Adjusting biaxial strain in the (0001) plane to reach a set density for Ta4SnSe10 (R3m)

Question: at which biaxial strain in the (0001) plane does the density of Ta4SnSe10 (R3m) reach 8.39 g/cm³, within 0.02 g/cm³? Answered by calculations with PBE+D3(BJ) in VASP. Settings that can be run are limited to -1.2, 0, +1.2 and +2.4 %.

Starting at +2.4 %, the result is 7.98 g/cm³. Current value: too low. Since stretching a crystal usually lowers its density, the next setting is 0 %. Result: 8.25 g/cm³. Straight-line estimate: -1.2 %. Next run at the nearest available setting, -1.2 %. Result 8.39 g/cm³. That meets the target 8.39 g/cm³ within tolerance. Search stopped after three runs.